## Screening crystals that contain zinc for a specified minimum direct gap

Which of 8 crystals that contain zinc has a minimum direct gap of 1.4 eV, within 0.1 eV? The minimum direct gap is calculated with PBE+D3(BJ) in GPAW, one candidate at a time. Before these calculations, each structure was relaxed with PBEsol.

The following table gives the known mean atomic mass of each candidate.

```
candidate           mean atomic mass (u)
Mg2ZnCdS4 (P4mm)                    44.3
ZnSiN2 (Pna2_1)                     30.4
ZnSiP2 (I-42d)                      38.9
Zn10TeSe8S (Cm)                     72.3
Zn3CdTe4 (Cm)                      102.4
MgZnCd2Se4 (P3m1)                   78.8
ZnCdSi2O6 (R3)                      33.0
Zn2Cd2TeSe3 (P3m1)                  90.0
```

Within crystals that contain zinc, earlier results show mean atomic mass and minimum direct gap mostly moving in opposite directions, a higher mean atomic mass with a smaller minimum direct gap. This guides the search. For MgZnCd2Se4, the first candidate, the minimum direct gap is 1.1 eV. The value lies below the target, so Zn10TeSe8S is chosen for its lower mean atomic mass, 72.3 u. It yields 1.0 eV. Against the rule of thumb, Zn10TeSe8S moved the result away from the target. The mean atomic mass does not decide alone. Under target, so lower mean atomic mass next. Candidate Mg2ZnCdS4, mean atomic mass 44.3 u. Result: 1.4 eV. This meets the target within the tolerance, so the search ends here with this crystal.